# Setting share of Nb replaced by Ta to reach a given lattice parameter c in NbGe2 (P6_222)

Search over share of Nb replaced by Ta for NbGe2 (P6_222). Goal: lattice parameter c = 6.7513 Å within 0.0006 Å. Runs: PBEsol, GPAW. Runs are available only at 0, 33.3, 66.7 and 100 %.

First run at 100 % gives 6.7381 Å. Result of the first run is below the target. That run already sat at the limit of the range, so the search can only move one way. 66.7 % gives 6.7426 Å. From a linear fit to the last two runs, target near 2 %. Closest setting 0 % gives 6.7510 Å. That meets the tolerance. No further runs needed.

Summary of all runs above, oldest first:

| share replaced (%) | c (Å) |
|---|---|
| 100 | 6.7381 |
| 66.7 | 6.7426 |
| 0 | 6.7510 |